# Matching a set maximum gap near the Fermi level within point defects in crystals that contain cadmium

This section looks for a crystal among 11 point defects in crystals that contain cadmium whose maximum gap near the Fermi level is 1.05 eV, within 0.08 eV. Candidates are calculated one after another with HSE06 in the unnamed code.

For each candidate, the distance to the site's neighbours is already known from earlier calculations:

```
candidate    crystal structure                      defect  mean distance to neighbours (Å)
CdGeP2                   I-42d  Pb-doped, cell of 40 atoms                             2.80
CdCu2SiS4               Pmn2_1  Ag-doped, cell of 32 atoms                             2.55
BeCdGe2As4                 I-4  Si-doped, cell of 40 atoms                             2.39
CdGeAs2                  I-42d  Ag-doped, cell of 40 atoms                             2.58
Mg2CdSeS2               Cmc2_1  Sb-doped, cell of 36 atoms                             2.79
ZnCdSi2As4                 I-4  Au-doped, cell of 64 atoms                             2.54
Ga4CdSb4Se                 R3m  Te-doped, cell of 30 atoms                             2.77
CdHg2Se2S               Cmc2_1  Cl-doped, cell of 36 atoms                             2.91
MgCd2Hg2Te5              I-4m2  Sb-doped, cell of 30 atoms                             2.74
BeCd3S4                  P-43m  Se-doped, cell of 32 atoms                             2.29
In2CdO4                 spinel  Ga-doped, cell of 56 atoms                             2.03
```

For point defects in crystals that contain cadmium, earlier results suggest that the maximum gap near the Fermi level is mostly smaller where the distance to the site's neighbours is larger. Candidates are chosen with this in mind.

First in line is Te-doped Ga4CdSb4Se, with a maximum gap near the Fermi level of 0.58 eV.

Since the value is below the target, a candidate with a smaller distance to the site's neighbours is chosen: Ag-doped CdGeAs2, at 2.58 Å. Its result is 0.32 eV.

This does not fit the rule of thumb: the result for Ag-doped CdGeAs2 is further from the target, showing that distance to the site's neighbours alone does not settle it. The search continues. Since the value is below the target, a candidate with a smaller distance to the site's neighbours is chosen: Si-doped BeCdGe2As4, at 2.39 Å. Its result is 1.12 eV.

The search ends here, since this crystal meets the target of 1.05 eV.